# Tuning the strain normal to the plane of BiSb5Te9 (Cm) by biaxial strain in the (001) plane

The target is a strain normal to the plane of -1.9 % for BiSb5Te9 (Cm), with a tolerance of 0.3 %. The setting varied is the biaxial strain in the (001) plane. Each run uses PBE+D3(BJ) in VASP 6.6.1. The set of possible settings was limited to -2.4, -1.2, +1.2 and +2.4 %.

We begin at -2.4 %. The result is 2.6 %. The result so far is too high. It is known that a crystal that is stretched in a plane usually gets thinner across it. The next run therefore uses +1.2 %. It gives -1.3 %. The result moved toward the target but fell short. We continue to +2.4 %. This gives -2.6 %. The settings +1.2 % and +2.4 % are neighbours, and their results bracket the target of -1.9 %. Both results miss the tolerance. The closest result, -1.3 %, comes from +1.2 %. Interpolating linearly between the two gives an estimate of about +1.8 %.